**Crystals that contain aluminium: which one has the wanted estimated Vickers hardness**

We look for an estimated Vickers hardness of 2.77 GPa, within 0.40 GPa, among 10 crystals that contain aluminium. One crystal is calculated at a time. The method is SevenNet-0+D3(BJ), and the program is SevenNet. The following values of the bulk modulus were calculated earlier. There is one per candidate.

```
candidate    structure  bulk modulus (GPa)
Al5Sb4As          Imm2                  58
AlGa3In2Sb6       P3m1                  45
AlGa4N5            R3m                 193
Al2InAs3          Imm2                  63
Al3GaB2P6           Pm                 100
AlGa3In2N6        P31m                 172
AlGaInN3            Cc                 176
AlIn6As6P           Cm                  53
AlGa3B2P6           Pm                  94
Al2Ga2InP5        Imm2                  82
```

Earlier results for crystals that contain aluminium show a trend. Those with a higher bulk modulus mostly have a higher estimated Vickers hardness. This trend guides the choice of candidates.

The first crystal tried is Al2InAs3, with an estimated Vickers hardness of 3.72 GPa.

The result is above the target. The next candidate should have a lower bulk modulus. That is AlGa3In2Sb6, at 45 GPa, which gives 2.11 GPa.

A straight line through the last two results puts the target at a bulk modulus of about 52 GPa. Of the crystals left, AlIn6As6P comes nearest, with 53 GPa. It gives 2.88 GPa.

This crystal is the one that was searched for.